The aim is to find the biaxial strain in the (001) plane at which the mean nearest-neighbour distance of CoSi2 (fluorite) reaches 2.3173 Å within 0.0010 Å. Each run uses r2SCAN in VASP 6.6.1. Only the settings -1.2, 0, +1.2 and +2.4 % are available for calculation.

The search starts at 0 %, which gives 2.3008 Å. The search has so far given a value that is too low. We used the fact that stretching a crystal usually moves its atoms apart to choose the next setting. That setting is +2.4 %. The result is 2.3179 Å. This result matches the target of 2.3173 Å within the tolerance. The search ends here, after two runs.